For W3Se2S4 (single layer), we search for the biaxial strain in its plane that gives a mean nearest-neighbour distance of 2.450 Å, within 0.002 Å, using Stillinger-Weber as implemented in LAMMPS 22 Jul 2025. We compute this quantity only at -1.2, 0, +1.2 and +2.4 %.

Starting at 0 %, we obtain a value of 2.417 Å. With the current value too low, we turn to +1.2 %, because stretching a crystal usually moves its atoms apart. This run yields 2.433 Å. Drawing a straight line through the two latest results places the target at about +2.5 %. At the nearest setting, +2.4 %, we find 2.449 Å. With this value inside the tolerance around the target of 2.450 Å, the search concludes.